### Selecting from crystals that contain zirconium by formation energy

Exercise: which of 13 crystals that contain zirconium has a formation energy of -0.9759 eV/atom, within 0.1000 eV/atom? The formation energy is calculated one candidate at a time with PBEsol in VASP. The mean atomic mass is already known for each candidate:

```
candidate    structure  mean atomic mass (u)
ZrHfSiGeO8          P2                 41.54
ZrFe2Si2        I4/mmm                 51.82
ZrCdBi2           R-3m                155.40
ScZr3N4          Pm-3m                 46.83
Zr6HfMoO16        I222                 44.91
SrZrFe4Ge4        C2/m                 69.27
ZrRu2Pb3O9        Cmmm                 70.60
Zr2HfTaSi4        Pmm2                 81.78
CsZrCuN2         P-4m2                 63.14
Zr2HfPb3Se9       P3m1                112.89
ZrSi4GeO12        C222                 26.01
YZr3B8          P6/mmm                 37.42
ZrVMoN3           Imm2                 46.69
```

For crystals that contain zirconium, earlier results indicate that the formation energy is mostly higher where the mean atomic mass is higher. The choice of candidates follows this trend. For SrZrFe4Ge4, the first candidate, the calculation gives -0.3401 eV/atom. This result is too high. A crystal with a lower mean atomic mass is tried next. That is ZrVMoN3, with a mean atomic mass of 46.69 u. It gives -0.9355 eV/atom. The result meets the target of -0.9759 eV/atom, so this is the crystal that was looked for.